Candidates: 11 crystals of the CdI2 type. Target: a Fermi velocity of 12.88 ×10⁵ m/s, within 0.30 ×10⁵ m/s. Method PBE, code VASP, one candidate per run.

The mean nearest-neighbour distance of each candidate is known from previous calculations:

| candidate | mean nearest-neighbour distance (Å) |
|---|---|
| SrSi2 | 2.6806 |
| CaSi2 | 2.6142 |
| Cu2Pt | 2.5865 |
| In2Cu | 2.7502 |
| Ni2Rh | 2.5283 |
| VCo2 | 2.4995 |
| Sc2C | 2.2815 |
| RhTe2 | 2.6673 |
| MgSi2 | 2.5388 |
| Ag2Au | 2.9176 |
| AuPt2 | 2.8221 |

Trend from earlier results, limited to crystals of the CdI2 type: larger mean nearest-neighbour distance, mostly higher Fermi velocity. Candidates are picked accordingly.

Starting with CaSi2 gives a Fermi velocity of 6.36 ×10⁵ m/s.

The value is below the target, so Ag2Au comes next. Its mean nearest-neighbour distance, 2.9176 Å, is larger, and its result is 12.84 ×10⁵ m/s.

It matches the target of 12.88 ×10⁵ m/s. Search complete after two runs.